# Finding the biaxial strain in the (001) plane that gives GdVO4 (I4_1/amd) the wanted strain normal to the plane

At which biaxial strain in the (001) plane does the strain normal to the plane of GdVO4 (I4_1/amd) reach −0.949 %, within 0.100 %? I ran PBE calculations in VASP to find out. The settings we could run are -2, -1, +1 and +2 %. Nothing in between was computed.

Run 1 at −2 % comes out at 1.240 %. The value so far is too high. Since a crystal that is stretched in a plane usually gets thinner across it, the next run goes to −1 %, which gives 0.589 %. Drawing a straight line through the last two results puts the target near +1.4 %. I ran the nearest setting, +1 %, and got −0.529 %. A linear estimate gives about +1.8 %. The closest available setting is +2 %, with −1.005 %. This one is inside the tolerance, and the search ends with four runs.